**Tuning the biaxial strain in the (100) plane to reach a chosen band gap in TiSi2GeO8 (Immm)**

Here is the question. At which biaxial strain in the (100) plane does the band gap of TiSi2GeO8 (Immm) reach 2.137 eV, within 0.004 eV? We answer it with r2SCAN calculations in GPAW 26.7.0. There are runs at -2, -1, 0, +1 and +2 %. Those are the only settings we can use.

At +1 %, the first run gives 2.172 eV.
The result is too high. We need a second point to see the trend. At -1 % we get 2.127 eV.
We have bracketed it. The target falls between -1 % and +1 %. The next run is at 0 %, giving 2.145 eV.
We have bracketed 2.137 eV between -1 % and 0 %. There is no setting between these two. Neither result is close enough. The best we have is 0 %, at 2.145 eV. Interpolating linearly, the target would sit at about -0.4 %.